The aim here is to find the biaxial strain in the (0001) plane that gives CdTe (wurtzite) a density of 5.369 g/cm³, within 0.010 g/cm³. All runs use PBE, in CP2K 2026.2. The calculations cover only the settings 0, +1, +2 and +3 %.

Starting at +2 %, the value is 5.329 g/cm³.

So far the value is too low. It is known that stretching a crystal usually lowers its density. The search therefore moves to +1 %, which gives 5.396 g/cm³. The settings +1 % and +2 % are neighbours. The target of 5.369 g/cm³ lies between their results. Neither result is within the tolerance. The closest is +1 %, with 5.396 g/cm³. A straight line between the two results reaches the target at about +1.4 %.